We searched for the thickness of a film with (11-20) faces that gave Cd2PI (P3m1) a mean nearest-neighbour distance of 2.5668 Å, within 0.0020 Å. The calculations used PET-MAD-S 1.6 in UPET. The available settings were 4.3, 6.5, 8.7 and 10.9 Å. No others could be used.

The first run was at 4.3 Å. It gave 2.5475 Å. The first run sat at the edge of the available settings, and its value came out too low. That left one side to search. 6.5 Å came next and gave 2.5663 Å. The target was 2.5668 Å, and this result fell within the tolerance. The search ended.